# Finding the biaxial strain in the (001) plane that sets the band gap of Sc3InN4 (Pmm2)

We wish to know the biaxial strain in the (001) plane at which the band gap of Sc3InN4 (Pmm2) comes to 2.344 eV, give or take 0.005 eV. Calculations with HSE06, carried out in the unnamed plane-wave code, will settle the question. The crystal structures had been relaxed beforehand with r2SCAN. Only the settings 0, +1, +2 and +3 % can be computed. Intermediate values are not available.

Starting at 0 %, the result is 2.438 eV. The opening run, at an extreme setting, gave too high a value. That leaves settings on a single side. Next is +1 %, with a result of 2.411 eV. Drawing a straight line through the two most recent results, we expect the target near +3.5 %. We therefore run at +3 %, the closest setting to hand, and obtain 2.344 eV. This lies within the tolerance, so we are finished after three runs.